This search goes through 11 crystals of space group P3m1, one at a time, until one shows a shear modulus of 57.50 GPa within 3.00 GPa. Method: PBE in Quantum ESPRESSO.

Each candidate and its formation energy, computed earlier:

| candidate | formation energy (eV/atom) |
|---|---|
| Mg3Se2S | -1.301 |
| Ga3As2P | -0.367 |
| Zn3Te2Se | -0.517 |
| Si5SnC6 | 0.003 |
| AlGa2As2P | -0.416 |
| ZnBeTeSe | -0.546 |
| ZnCd2TeSe2 | -0.571 |
| YAlO3 | -2.977 |
| ZnSiN2 | -0.450 |
| Mg3HgS4 | -1.101 |
| ZnCdHgS3 | -0.515 |

For crystals of space group P3m1, earlier calculations found a higher shear modulus mostly where the formation energy is higher. The next candidate is picked on that basis.

The first candidate is Mg3Se2S. Its shear modulus comes out as 17.18 GPa.

To raise the result, the next crystal has a higher formation energy: Zn3Te2Se, at -0.517 eV/atom. Its calculation gives 23.50 GPa.

Since the value is too low, Si5SnC6 is tried next for its higher formation energy of 0.003 eV/atom. It gives 155.05 GPa.

Linear estimate from the last two results: a formation energy of about -0.383 eV/atom. Next is Ga3As2P (-0.367 eV/atom), the closest left, with 43.76 GPa.

Ending the search here. From the results so far and the guiding rule, the wanted crystal should have its formation energy between -0.367 eV/atom and 0.003 eV/atom. No candidate left untried falls between these values. Closest so far: Ga3As2P at 43.76 GPa.